## Tuning the in-plane stress of CoCu4IrWMo (Amm2) by biaxial strain in the (001) plane

At which biaxial strain in the (001) plane does the in-plane stress of CoCu4IrWMo (Amm2) reach -2.7 GPa, within 0.3 GPa? Calculations with PET-OMat-S in UPET answer this. The runs are limited to -1, -0.5, +0.5 and +1 %.

A run at +1 % comes first. It gives 2.6 GPa. So far the result is too high. Since more stretching needs more tensile stress, the next run uses +0.5 %. The result is 1.4 GPa. The last two runs, joined by a straight line, hit the target near -1.21 %. The closest available setting is -1 %, which gives -2.7 GPa. The tolerance is met, so the search ends. It took three runs in total.